**Finding the biaxial strain in the (0001) plane that gives Mo2TeSe2S (P3m1) the wanted mean nearest-neighbour distance**

The question was which biaxial strain in the (0001) plane brings the mean nearest-neighbour distance of Mo2TeSe2S (P3m1) to 2.529 Å, give or take 0.001 Å. I answered it with PBE+D3(BJ) runs in GPAW. We can only run it at -1.5, -0.75, 0, +0.75 and +1.5 %.

I started at 0 %. That gave 2.519 Å. So far the value is too low. Since stretching a crystal usually moves its atoms apart, the next setting should be +1.5 %. It gives 2.529 Å. This lies within the tolerance of the target. The search took two runs.